A target transverse speed of sound among crystals that contain titanium

Which of 13 crystals that contain titanium has a transverse speed of sound of 3.8 km/s, within 0.1 km/s? Candidates are calculated one at a time with PET-MAD-S 1.6 in UPET 0.3.1.

From earlier runs, the volume per atom of each candidate is as follows.

\begin{tabular}{lr}
\hline
candidate & volume per atom (Å³) \\
\hline
TiO2 (P3\_221) & 19.7 \\
TiGa6W (C2/m) & 14.9 \\
HfTiTe4 (Pc) & 27.7 \\
TiSeO4 (Cmmm) & 10.9 \\
ZrTiTa4Si12 (P2) & 14.5 \\
TiRuWC (P-6m2) & 12.6 \\
Ti2SiC (R-3m) & 13.0 \\
Ti3Nb2Al11 (P4mm) & 15.8 \\
ZrTi3Si4 (Pm) & 15.6 \\
TiWCN (R3m) & 10.1 \\
Ti2VC3 (I4/mmm) & 9.8 \\
Ti3S4 (P6\_3/m) & 18.8 \\
Ti2NbGe6 (C222) & 15.9 \\
\hline
\end{tabular}

Among crystals that contain titanium, a larger volume per atom has mostly gone with a lower transverse speed of sound in earlier results, so the choice is made with that in mind.

The search starts with ZrTi3Si4, whose transverse speed of sound comes out at 4.5 km/s.

Too high. Next is Ti3S4, which has a larger volume per atom (18.8 Å³), giving 3.8 km/s.

This is the crystal we were looking for, so the search stops here.